Goal: among 13 crystals that contain scandium, find one whose band gap is 1.0 eV, allowing 0.1 eV either way. We run PBE in CP2K for one candidate at a time. Before these calculations, all structures were relaxed with PBEsol. The table below gives the mean atomic mass of each candidate, which is known beforehand.

```
candidate   structure  mean atomic mass (u)
ScAuSe2          P3m1                 100.0
ScHfNi4         F-43m                  76.4
ScAlN2          P-4m2                  25.0
Sc3Al2GaN6       C2/m                  28.5
La2ScInO6       Fm-3m                  53.4
Sc2Ta2Al3      P6/mmm                  76.1
Sc4CoIr7         C2/m                 132.0
ScNbNi2            Pm                  63.8
Sc2GaN3         P-3m1                  33.6
La2ScTiO6       Fm-3m                  46.7
ScAl2GaO6          Cm                  26.5
LaScNb2O8          Cm                  41.5
ScGa2InN4          P1                  44.4
```

To choose among the candidates, we lean on earlier results for crystals that contain scandium. In those, a higher mean atomic mass mostly came with a smaller band gap.

The first candidate, Sc2Ta2Al3, gives 0.0 eV.

That is too low, so we pick a crystal with a lower mean atomic mass next: La2ScTiO6, whose mean atomic mass is 46.7 u. It gives 0.0 eV.

Since that falls short, we go for a lower mean atomic mass. ScAlN2, with a mean atomic mass of 25.0 u, gives 2.2 eV.

From the last two results, a straight line suggests a mean atomic mass of about 36.8 u. Among the remaining crystals, Sc2GaN3 with 33.6 u is closest. It gives 0.8 eV.

Drawing a straight line through the last two points, the target should be near a mean atomic mass of 32.4 u. We take Sc3Al2GaN6 (28.5 u), the nearest one left, and get 1.0 eV.

This crystal meets the target of 1.0 eV within the tolerance, and the search ends.